We search for the biaxial strain in the (001) plane that brings the mean nearest-neighbour distance of NbVO4 (Cmmm) to 1.9798 Å, with a tolerance of 0.0006 Å. Each run uses PBEsol in VASP 6.6.1. The choice of settings is limited to -0.5, 0, +0.5 and +1 %.

The search begins at 0 %, with a result of 1.9716 Å.

It is known that stretching a crystal usually moves its atoms apart. The value so far is too low, so the next run uses +0.5 %, with a result of 1.9756 Å.

From the last two runs, a linear estimate gives roughly +1.02 %. The nearest setting is +1 %, with a result of 1.9795 Å.

This meets the target of 1.9798 Å within the tolerance, and the search stops.